**Finding the biaxial strain in the (0001) plane that gives GaInS2 (P-6m2) a chosen density**

For GaInS2 (P-6m2), the question is at which biaxial strain in the (0001) plane the density reaches 4.333 g/cm³, within 0.009 g/cm³. Calculations with PBE+D3(BJ) in VASP answer it one run at a time. The calculations can only be carried out at a fixed set of settings, namely -1, 0, +1 and +2 %.

A first calculation at +2 % yields 4.216 g/cm³. With the current result too low, physics offers a clear hint: stretching a crystal usually lowers its density. Following that hint, the search moves to 0 %, which gives 4.333 g/cm³. That result lies within the tolerance, and the search ends here, after two runs.